At which thickness of a film with (100) faces does Cd3SeS2 (Imm2) have a band gap of 2.063 eV? A deviation of up to 0.030 eV is accepted. The search uses r2SCAN calculations run in VASP 6.6.1. The set of accessible settings is limited to 4.2, 6.3, 8.4 and 10.4 Å.

The search starts at 10.4 Å. The result is 1.874 eV. Run 1 used the outermost setting. The value was below the target. Settings past this end do not exist. The search therefore continues inward with 8.4 Å. This run gives 1.994 eV. The last step went the right way but not far enough. The next run is at 6.3 Å, further on. It gives 2.063 eV. The tolerance is met. The search concludes with three runs in total.